The task is to find the biaxial strain in the (001) plane that brings the volume per atom of Sr2FeO3F (P4/nmm) to 14.423 Å³, within 0.010 Å³. Each run is a calculation with PBE in GPAW 26.7.0. Runs are possible only at the settings -0.5, 0, +0.5 and +1 %.

At 0 %, the calculation gives 14.331 Å³. We have a value that is too low. It is known that stretching a crystal usually gives it more volume. That points the search toward +1 %. With +1 % we obtain 14.511 Å³. A straight line through the last two runs reaches the target at about +0.51 %. The nearest available setting is +0.5 %. It gives 14.421 Å³. The tolerance is met. The search took three runs.

Here are all the runs in a single table. The rows follow the sequence of the work.

\begin{tabular}{lr}
\hline
strain (\%) & volume per atom (Å³) \\
\hline
0 & 14.331 \\
1 & 14.511 \\
0.5 & 14.421 \\
\hline
\end{tabular}